### Which of the crystals of space group C2/m that contain tellurium has the wanted effective hole mass

The target was an effective hole mass of 0.54 mₑ, within 0.04 mₑ, and the candidates were 10 crystals of space group C2/m that contain tellurium. I calculated them one at a time with r2SCAN+D3(BJ) in VASP.

Earlier calculations had given the minimum direct gap for every candidate, listed below.

| candidate | minimum direct gap (eV) |
|---|---|
| MoTeSe | 1.23 |
| TeCl | 1.15 |
| AlTe | 1.97 |
| TiGeTe6 | 0.50 |
| Bi2Sb4Te3Se6 | 0.63 |
| Sb6Te7Se2 | 0.34 |
| In2TeSe | 0.98 |
| Sc6Te7Se2 | 1.54 |
| GaTe | 1.31 |
| Bi6Te7Se2 | 0.75 |

For crystals of space group C2/m that contain tellurium, a larger minimum direct gap had mostly gone with a larger effective hole mass in earlier results. I chose candidates with that in mind.

The search began with Sc6Te7Se2, for which I got 0.32 mₑ. The result was below the target, so the next candidate needed a larger minimum direct gap. I chose AlTe (1.97 eV), which gave 0.54 mₑ. With this crystal inside the tolerance, the search was complete after two runs.